# Identification among crystals that contain gold of a crystal with a given maximum zone-centre phonon frequency without LO shift

The question addressed here is which of 14 crystals that contain gold reaches a maximum zone-centre phonon frequency without LO shift of 209 cm⁻¹, with a tolerance of 8 cm⁻¹. It is answered by calculating the maximum zone-centre phonon frequency without LO shift with PET-MAD-S 1.6 in UPET, candidate by candidate.

Earlier calculations provide the mean nearest-neighbour distance for every candidate, as given in the following table.

| candidate | mean nearest-neighbour distance (Å) |
|---|---|
| InAg2Au (P4/mmm) | 2.9161 |
| Cu2AuAsS4 (P-42m) | 2.3136 |
| CsAu2Cl3 (Cmcm) | 2.6813 |
| Ag2AuPd (Pmm2) | 2.8320 |
| Au2HgSnTe2S2 (Fmm2) | 2.5642 |
| MgAu (CsCl type) | 2.8393 |
| MgAu4S6 (R-3m) | 2.4319 |
| Na4Au2SbAs (Amm2) | 2.8259 |
| BaAu4S6 (R-3m) | 2.4888 |
| Cu2Au (cubic Laves) | 2.5604 |
| YAu (CsCl type) | 3.1168 |
| NaAuS2 (I4_1/amd) | 2.4623 |
| GaAuAsP (Pm) | 2.3769 |
| InAuPd2 (P4/mmm) | 2.8328 |

For crystals that contain gold, previous results show a tendency for the maximum zone-centre phonon frequency without LO shift to be lower where the mean nearest-neighbour distance is larger. This is used to guide the search.

The search begins with MgAu, for which the calculated maximum zone-centre phonon frequency without LO shift is 197 cm⁻¹.

This lies below the target. With its smaller mean nearest-neighbour distance of 2.8320 Å, Ag2AuPd is calculated next and gives 173 cm⁻¹.

For Ag2AuPd the value moved in the wrong direction. This indicates that the mean nearest-neighbour distance does not fully determine the result, and the search goes on. With the value too low, CsAu2Cl3 is chosen next for its smaller mean nearest-neighbour distance of 2.6813 Å. The calculation returns 273 cm⁻¹.

A linear estimate from the two most recent results places the target near a mean nearest-neighbour distance of 2.7777 Å. The closest remaining candidate is Na4Au2SbAs (2.8259 Å), which yields 211 cm⁻¹.

With this result inside the tolerance, the crystal sought has been found after four runs.